## Which of the crystals that contain yttrium has the wanted effective electron mass

Here we look for a crystal among 16 crystals that contain yttrium with an effective electron mass of 0.550 mₑ, within 0.040 mₑ, calculating the effective electron mass with PBE in VASP candidate by candidate.

For each candidate, the band gap is known from earlier calculations:

```
candidate          band gap (eV)
La2YScO6 (P-3m1)             2.0
CaYScO4 (I4mm)               3.5
Y2SiGeO7 (Cm)                4.4
YAgS2 (R-3m)                 2.0
Y2Sc3In3N8 (Pmm2)            1.0
LuYO3 (R32)                  4.3
YHSe (P-6m2)                 1.5
YAl3In4N8 (Cm)               0.9
Y2Sc3In2N7 (Imm2)            1.0
YScBi2O6 (P3m1)              1.9
YSc4InN6 (C2)                0.7
YGaO3 (P6_3/mmc)             2.5
LaYAl2O6 (P4/mmm)            3.1
YTlS2 (R-3m)                 1.5
LuYSi2O7 (C2/m)              4.9
La5YO9 (P3m1)                3.8
```

In earlier results for crystals that contain yttrium, the ones with a larger band gap mostly had a larger effective electron mass as well. This serves as a guide for the search.

First up is YGaO3, with a result of 0.348 mₑ. Too low. Moving to a larger band gap, the next choice is LaYAl2O6 (3.1 eV), which yields 0.524 mₑ. So this is the crystal in question, and the search stops after two runs.